At which strain along [111] under uniaxial stress does the transverse strain of Mg2Si (antifluorite) reach 0.3 %, to within 0.1 %? Calculations with PET-OMat-S in UPET 0.3.1 are used to find out. Runs are possible at -2.4, -1.2, +1.2 and +2.4 % and at no other settings.

The first run, at +1.2 %, gives -0.3 %. As things stand the result is too low. We know that a crystal that is stretched in one direction usually shrinks across it, and this points towards -2.4 %. That setting gives 0.5 %. A linear estimate from the last two runs puts the target at roughly -1.5 %. We therefore run at -1.2 %, the closest available setting, and obtain 0.2 %. That is close enough to the target to count, and the search ends here.

All of the runs set out above are collected in the following table, in the order in which they were made.

```
strain (%)	transverse strain (%)
1.2	-0.3
-2.4	0.5
-1.2	0.2
```